Finding the pressure that gives Li2Be2TeC (P4mm) a chosen density

Calculations with PBE, run in GPAW 26.7.0, can tell us at which pressure the density of Li2Be2TeC (P4mm) comes to 4.112 g/cm³, within a tolerance of 0.040 g/cm³. Only the following settings can be computed: 0, 5, 10, 15 and 20 GPa.

The first run, at 0 GPa, gives 3.596 g/cm³.
It is known that pressure raises the density. Because the result obtained so far is too low, the next run uses 5 GPa, and it yields 3.902 g/cm³.
A straight line through the last two runs reaches the target at about 8.4 GPa. The nearest available setting is 10 GPa, which gives 4.128 g/cm³.
That result lies within the tolerance, and the search ends here, after three runs.

Here are the same runs again, set out in a table in the sequence in which they were done.

| pressure (GPa) | density (g/cm³) |
|---|---|
| 0 | 3.596 |
| 5 | 3.902 |
| 10 | 4.128 |